The formation energy of crystals that contain sodium: a screening for a specified value

This search aims to identify, among 10 crystals that contain sodium, one whose formation energy equals -2.957 eV/atom within 0.100 eV/atom. The formation energy of each candidate is computed individually with r2SCAN in the unnamed plane-wave code. For each candidate, the volume per atom has already been calculated. The values are as follows.

| candidate | volume per atom (Å³) |
|---|---|
| NaO (P-62m) | 12.1 |
| Na2Li (I4/mcm) | 32.9 |
| Th3Na (Cu3Au type) | 31.9 |
| Na3Y3Se2S4 (P-1) | 23.6 |
| NaCa2Nb3O10 (P4/mmm) | 14.1 |
| NaGa2CuTe4 (I-42m) | 30.5 |
| NaCa2Ta3O10 (P4/mmm) | 14.1 |
| Na3InO2 (Pmmm) | 17.0 |
| NaCa2V3O10 (P4/mmm) | 11.9 |
| NaBF4 (Cmcm) | 11.6 |

Earlier results for crystals that contain sodium show that those with a larger volume per atom mostly have a higher formation energy. This guides the choice of candidates.

Beginning with Na2Li, the calculation yields a formation energy of 0.050 eV/atom. Because the result lies above the target, the choice falls on a crystal with a smaller volume per atom, namely NaCa2Nb3O10 (14.1 Å³). The calculated value is -2.943 eV/atom. The crystal thus meets the target of -2.957 eV/atom, and the search concludes.